# Biaxial strain in the (0001) plane and the mean nearest-neighbour distance of Bi2S3 (R-3m)

At which biaxial strain in the (0001) plane does the mean nearest-neighbour distance of Bi2S3 (R-3m) reach 2.7859 Å, within 0.0010 Å? Calculations with PET-MAD-S 1.6+D3(BJ) in UPET 0.3.1 answer this question. Only the following settings are available for the runs: -1.5, -0.75, 0, +0.75 and +1.5 %.

The search begins at 0 %, which gives 2.7734 Å. Because stretching a crystal usually moves its atoms apart, a value that is too low calls for a move toward +1.5 %. The run there gives 2.7866 Å. That is close enough to 2.7859 Å, so the search stops after two runs.